I want the thickness of a film with (110) faces that brings the density of states near the Fermi level of Mo (bcc) to 0.983 states/eV per atom, within 0.010 states/eV per atom, and I find it through PBEsol calculations in the unnamed plane-wave code. In this workflow I am limited to the settings 6.6, 11.1, 15.5 and 19.9 Å.

Starting at 19.9 Å, I get 0.704 states/eV per atom.

Because the first run, at the end of the range, gave a value that was too low, I could only move in one direction. I chose 15.5 Å and obtained 0.732 states/eV per atom.

Still short of the target, I go further in the same direction, to 11.1 Å, which gives 0.792 states/eV per atom.

That moved toward the target without reaching it. I continue in the same direction to 6.6 Å and get 0.988 states/eV per atom.

This result is close enough to the target of 0.983 states/eV per atom, and I end the search after four runs.